Calculations with r2SCAN (shifted to the HSE06 gap) in VASP 6.6.1 are used to find the biaxial strain in the (100) plane at which the median optical transition energy of Zr3HfO8 (I-42m) equals 9.784 eV to within 0.008 eV. Within this work, runs are possible at -0.75, 0, +0.75 and +1.5 % and at no other settings.

The first run, at 0 %, gives 9.890 eV.

Since the value is too high and one run alone cannot show the direction, a second run follows at +0.75 %, giving 9.851 eV.

The last two runs, joined by a straight line, place the target at about +2.04 %. At +1.5 %, the nearest setting to that, the result is 9.779 eV.

Here the tolerance is met, and the search stops after three runs in total.